## Finding the strain along [0001] under uniaxial stress that sets the maximum zone-centre phonon frequency without LO shift of CsMgCl3 (P6_3/mmc)

At which strain along [0001] under uniaxial stress does the maximum zone-centre phonon frequency without LO shift of CsMgCl3 (P6_3/mmc) reach 361.25 cm⁻¹, within 0.70 cm⁻¹? Calculations with PBE in VASP answer this. Only the values -0.75, 0, +0.75 and +1.5 % can be sampled in the calculations.

The starting point is +1.5 %. It gives 352.16 cm⁻¹. Run one used the outermost setting, and the value came out too low. The remaining settings are all on one side. The search moved to +0.75 %. This run gave 356.86 cm⁻¹. A straight line through the last two runs reaches the target at about +0.05 %. The nearest available setting is 0 %, which gives 361.60 cm⁻¹. This meets the target of 361.25 cm⁻¹ within the tolerance. The search ends.